## Finding the share of Ho replaced by Y at which HoN (rock salt) reached a chosen mean nearest-neighbour distance

The aim of this part was to find the share of Ho replaced by Y at which the mean nearest-neighbour distance of HoN (rock salt) reached 2.4372 Å, within 0.0007 Å. To answer this, calculations were run with PET-OMat-S in UPET. Calculations could be done only for the settings 0, 25, 50, 75 and 100 %, and no values between or beyond these were available.

At 75 %, the first calculation gave 2.4484 Å. The value was above the target. Since one run could not show the direction, a second run was made at 100 %, which gave 2.4520 Å.

The direction was wrong. A run on the other side, at 25 %, gave 2.4413 Å. The change went the right way but fell short of the target, so I went further, to 0 %. It gave 2.4377 Å. This met the target of 2.4372 Å within the tolerance, so the search was complete.